# Finding the biaxial strain in the (0001) plane that gives SiGe3 (P3m1) a chosen maximum zone-centre phonon frequency without LO shift

The question here is at which biaxial strain in the (0001) plane the maximum zone-centre phonon frequency without LO shift of SiGe3 (P3m1) comes within 0.80 cm⁻¹ of 408.52 cm⁻¹. I answered it with r2SCAN calculations in VASP. Calculations are possible at -1.5, -0.75, 0, +0.75 and +1.5 % only, and at no other setting.

I started at 0 %, which gives 405.33 cm⁻¹.

That is too low, and one run does not show which way to go, so I made a second run at -0.75 %. It gives 408.54 cm⁻¹.

This is within the tolerance, so I ended the search here.

From an interpolation between the runs, I estimate that exactly 408.52 cm⁻¹ is reached near -0.745 %.